### A search over pressure for a target lattice parameter a of InNi2Sb (P2_1)

At which pressure does InNi2Sb (P2_1) have a lattice parameter a of 4.871 Å, within 0.005 Å? We answer this question with PBEsol calculations in VASP. Our runs are limited to the settings 0, 3, 6, 9 and 12 GPa.

We begin with a run at 9 GPa, which gives 4.841 Å. So far the result is too low. We know that pressure usually shortens the lattice parameters. This points to 6 GPa, which yields 4.861 Å. We are moving the right way but have not yet reached the target, so we continue to 3 GPa and obtain 4.874 Å. Since the value is within the tolerance, the search ends. An interpolation between the runs gives about 3.69 GPa as the setting for exactly 4.871 Å.